The aim here is to find the pressure at which BaZrN2 (P4/nmm) has a minimum direct gap of 1.192 eV to within 0.007 eV. We address this with BLYP in the unnamed plane-wave code. Runs are available at 0, 4, 8, 12 and 16 GPa and at no other settings.

A first run at 16 GPa returns 1.078 eV.
Because the first run was already at a limit of the range and came out too low, the remaining choices all fall on one side. 12 GPa was next in line and produced 1.112 eV.
From a straight line through the last pair of results, the target should be reached near 2.6 GPa. The nearest setting available to us is 4 GPa, and it yields 1.187 eV.
This is within the tolerance of the target value, so the search ends here after three runs.